**Adjusting biaxial strain in the (0001) plane to reach a set density for Mo2TeSe3 (P3m1)**

Runs with MACE-MPA-0+D3(BJ) in MACE 0.3.16 are used to locate the biaxial strain in the (0001) plane at which the density of Mo2TeSe3 (P3m1) equals 7.52 g/cm³, within 0.01 g/cm³. Available settings for the runs: -3, -2, -1 and 0 %. No other values can be run.

Run 1, at 0 %, gives 7.22 g/cm³. Value too low at this point. Because stretching a crystal usually lowers its density, the correction points toward -1 %. Run at -1 %: 7.31 g/cm³.

A straight line through the last two runs reaches the target at about -3.3 %. Nearest available setting -3 %: 7.52 g/cm³. The target was 7.52 g/cm³, and this result is within tolerance. Done.

All runs described above are listed below in the order they were made.

```
strain (%)	density (g/cm³)
0	7.22
-1	7.31
-3	7.52
```